To find the pressure at which InCuCl4 (P2/m) has a minimum direct gap of 0.77 eV (within 0.02 eV), I ran a series of LDA calculations with FLEUR. These calculations start from structures that had already been relaxed with PBE+D3(BJ). We can run the calculation at 0, 2, 4 and 8 GPa and at no other setting.

At 0 GPa, the first result is 0.43 eV. The first run used the setting at the very end of the range, and its result was too low, so the search continued with the settings on the only side left, beginning with 4 GPa. It gave 0.60 eV.

A linear estimate from the last two results points to roughly 8.0 GPa. Running at 8 GPa, the nearest setting to that, gives 0.76 eV. This is close enough to the target of 0.77 eV, and the search ends after three runs.